## Tuning the density of Mg3CuO4 (Pm-3m) by biaxial strain in the (001) plane

At which biaxial strain in the (001) plane does the density of Mg3CuO4 (Pm-3m) reach 4.398 g/cm³, within 0.005 g/cm³? Calculations with PET-OMat-S in UPET 0.3.1 answer this. We can run at -1, -0.5, 0, +0.5 and +1 %. No other settings are possible.

We start at 0 %. The result is 4.351 g/cm³. The current value is too low. The next setting follows from physics, because stretching a crystal usually lowers its density. We choose -0.5 %. It yields 4.375 g/cm³. A linear estimate from the last two runs points to about -0.98 %. We run at -1 %, the closest setting available. The result is 4.399 g/cm³. The run at -1 % gives 4.399 g/cm³, which meets the target of 4.398 g/cm³. The search took three runs.